At which biaxial strain in the (010) plane does the volume per atom of Si3GeSn4 (Pmm2) come to 27.9 Å³, within 0.1 Å³? Calculations with r2SCAN in GPAW answer this. You may choose from -2.4, -1.2, 0, +1.2 and +2.4 %, and no other settings are possible.

The search begins at −1.2 %, which gives 26.9 Å³. So far the result is too low, and it is known that stretching a crystal usually gives it more volume. The search therefore continues with +1.2 % and obtains 27.9 Å³. Since this is within the tolerance, no further runs are needed. In total the search took two runs.